The aim was to find which of 10 crystals of space group Amm2 had a shear modulus of 12 GPa, within 2 GPa. The shear modulus was calculated for one candidate at a time with SevenNet-0 in SevenNet. Each candidate's volume per atom, known from previous calculations, is shown in the table below.

| candidate | volume per atom (Å³) |
|---|---|
| Nb4Cr4CN3 | 11.4 |
| BaSrRu2O6 | 13.2 |
| Hf3NbO8 | 11.2 |
| Rb2CuAuO4 | 21.4 |
| Ta2NbN3 | 11.0 |
| CeGd3O4 | 19.5 |
| In4SbP3 | 28.9 |
| MnFeNi9Pt | 11.4 |
| HfTiPb2O6 | 13.9 |
| Zr3Ti3Al2Ni | 18.4 |

Previous results for crystals of space group Amm2 indicated that the shear modulus mostly fell as the volume per atom rose, those with a larger volume per atom having a lower shear modulus. The search followed this.

1. For Zr3Ti3Al2Ni, the first candidate, the shear modulus came out as 16 GPa.
2. The value was above the target. A larger volume per atom was needed, and CeGd3O4, at 19.5 Å³, gave 20 GPa.
3. With CeGd3O4, the result moved away from the target despite its volume per atom. The rule of thumb did not hold here, and the search went on. Being too high, the result pointed to a larger volume per atom. Rb2CuAuO4 (21.4 Å³) was calculated next and gave 12 GPa.

This one fell within the tolerance and was taken as the result of the search for 12 GPa.